## Search over strain along [111] under uniaxial stress for a given volume per atom of AlNi (CsCl type)

For AlNi (CsCl type), the strain along [111] under uniaxial stress is sought at which the volume per atom equals 12.01 Å³ within 0.02 Å³. The search uses MEAM as implemented in LAMMPS. Calculations can be run only at the following settings: -1.5, 0, +1.5 and +3 %.

The first run, at -1.5 %, gives 11.79 Å³. The value so far is too low. Since stretching a crystal usually gives it more volume, the next setting lies on the side this indicates, and 0 % gives 11.91 Å³. A straight line through the last two runs reaches the target at about +1.2 %. The nearest available setting is +1.5 %, which gives 12.01 Å³. The target is reached to within tolerance, and the search ends.

The following table sets out all of the runs above, in the order in which they were performed.

| strain (%) | volume per atom (Å³) |
|---|---|
| -1.5 | 11.79 |
| 0 | 11.91 |
| 1.5 | 12.01 |